The aim is to find, among 12 crystals that contain magnesium, one with a band gap of 1.12 eV, within 0.10 eV. Candidates are calculated one by one with LDA in GPAW 26.7.0. Geometries were taken from a prior relaxation with r2SCAN.

For all candidates, the mean atomic mass is known beforehand:

```
candidate,mean atomic mass (u)
MgSiAsP (I2_12_12_1),40
Mg2CdSeS2 (Cmc2_1),51
BaMg2N2 (P-3m1),43
MgIn2Se4 (I-42m),81
Mg2CdO3 (R3),35
Mg2InAgS4 (I-42m),50
MgZnSiS4 (Imma),35
MgCo6Ge6 (P6/mmm),63
MgO (wurtzite),20
Ca3MgC4N8 (R-3m),19
MgCd5S6 (Cm),65
MgPb3S4 (Pm-3m),97
```

Earlier results for crystals that contain magnesium show that those with a higher mean atomic mass mostly have a smaller band gap. This guides the choice.

The first candidate is BaMg2N2, with a calculated band gap of 0.89 eV.

To bring the value up, MgSiAsP is taken next, with a lower mean atomic mass of 40 u. It gives 1.22 eV.

The target of 1.12 eV is met by MgSiAsP, at 1.22 eV, after two runs.